At what share of Y replaced by In does the mean nearest-neighbour distance of Y2O3 (P2_1/m) reach 2.2540 Å, within 0.0050 Å? This is determined by calculations with r2SCAN in VASP. Runs may be made at 0, 12.5, 50, 75 and 100 %. No other settings are possible.

Starting at 100 %, the result is 2.1634 Å. The first value, obtained at the extreme setting, falls short of the target. Only one side is left open, and the next run, with 50 %, gives 2.1869 Å. Going further in the same direction, to 12.5 %, gives 2.2298 Å. The last step went the right way but not far enough, so the next run is at 0 %. It gives 2.2539 Å. Since this is within the tolerance, the search is closed, having taken four runs in total.

The runs described above are tabulated here in chronological order.

```
share replaced (%)  mean nearest-neighbour distance (Å)
100                                              2.1634
50                                               2.1869
12.5                                             2.2298
0                                                2.2539
```